Which pressure brings the density of MgTe (wurtzite) to 3.931 g/cm³? We accept results within 0.020 g/cm³. Each run is done with VASP at the PBE+D3(BJ) level. Runs can be done at 0, 1, 2, 3 and 4 GPa and nowhere else. Any answer has to come from one of these settings.

We start at 0 GPa. The result is 3.828 g/cm³. So far the result is too low. From physics, pressure raises the density. The next setting is chosen on the side this points to. 2 GPa gives 4.015 g/cm³. A linear estimate from the last two points puts the target near 1.1 GPa. We run 1 GPa, the closest setting. It gives 3.925 g/cm³. The result falls within the tolerance. The search is done, with three runs in total.

All runs from this page are collected here. They appear in the order they were made.

| pressure (GPa) | density (g/cm³) |
|---|---|
| 0 | 3.828 |
| 2 | 4.015 |
| 1 | 3.925 |